This section searches 14 crystals of space group R-3m that contain selenium for a lattice parameter a of 4.00 Å within 0.04 Å. Each candidate is calculated in turn with rev-vdW-DF2 in Quantum ESPRESSO 7.5.

We start from the known mean atomic mass of the candidates, listed below.

| candidate | mean atomic mass (u) |
|---|---|
| Sc2Te2Se | 84.82 |
| ZrSe2 | 83.06 |
| TaSe2 | 112.96 |
| HfSe2 | 112.14 |
| As2Te2Se | 96.80 |
| AlSiSe | 44.68 |
| BSe | 44.89 |
| Pb2SeS | 131.36 |
| Bi2Te2Se | 150.43 |
| Sb8Se9 | 99.11 |
| Bi2Se3 | 130.97 |
| GaSe | 74.35 |
| NbBSe | 60.90 |
| P2Te2Se | 79.22 |

Earlier results for crystals of space group R-3m that contain selenium show that those with a higher mean atomic mass mostly have a larger lattice parameter a. This guides the choice of candidates.

The first candidate is P2Te2Se, and its lattice parameter a comes out as 3.84 Å. Since the result is too low, the next candidate has a higher mean atomic mass. We choose As2Te2Se (96.80 u) and obtain 3.99 Å. This crystal meets the target of 4.00 Å, and the search stops.